### Searching among point defects in crystals that contain tungsten for a chosen substitution energy

Calculations with PBEsol in the unnamed plane-wave code are made one candidate at a time, to find which of 13 point defects in crystals that contain tungsten has a substitution energy of 1.835 eV, within 0.100 eV. Each candidate's change in volume per atom has been calculated before, and the values are listed below.

```
candidate   crystal structure                                                               defect  change in volume (%)
WO3                   P-42_1m                                            F-doped, cell of 32 atoms                 -0.17
WSi2                   P6_222                                           Co-doped, cell of 27 atoms                 -0.07
W4Mo                     Fmmm                                           Hf-doped, cell of 35 atoms                  0.65
Pt2W                     Immm                                           Nb-doped, cell of 27 atoms                  0.45
W2MoSi4Ge2               Fmm2                                           Ti-doped, cell of 27 atoms                  0.36
TiWSiGe                  Pmm2                                           Ta-doped, cell of 32 atoms                  0.64
WMo3C4                   Imm2                                           Ti-doped, cell of 32 atoms                 -0.01
WB4                      Immm  Si-doped, +1.5% biaxial strain in the (001) plane, cell of 40 atoms                  0.72
W3Si5Ge                  Fmm2                                           Mo-doped, cell of 27 atoms                 -0.06
Ta2WMoP4                 Amm2                                           Te-doped, cell of 24 atoms                  2.98
W                       Pm-3n                                            V-doped, cell of 32 atoms                 -0.56
WMoN2                    P3m1                                            S-doped, cell of 32 atoms                  2.71
WN                    WC type                                           Zn-doped, cell of 36 atoms                 -0.13
```

For point defects in crystals that contain tungsten, earlier calculations suggest that the substitution energy is mostly higher when the change in volume per atom is larger. The choice of candidates follows that trend. First up is Ti-doped WMo3C4, with a result of 0.153 eV. To bring the value up, a crystal with a larger change in volume per atom is chosen: Hf-doped W4Mo, at 0.65 %. It gives -0.194 eV. Here Hf-doped W4Mo goes the wrong way, which shows that change in volume per atom is not the whole story. The search continues. To bring the value up, a crystal with a larger change in volume per atom is chosen: S-doped WMoN2, at 2.71 %. It gives 1.898 eV. This is the crystal the search was looking for, found after three runs.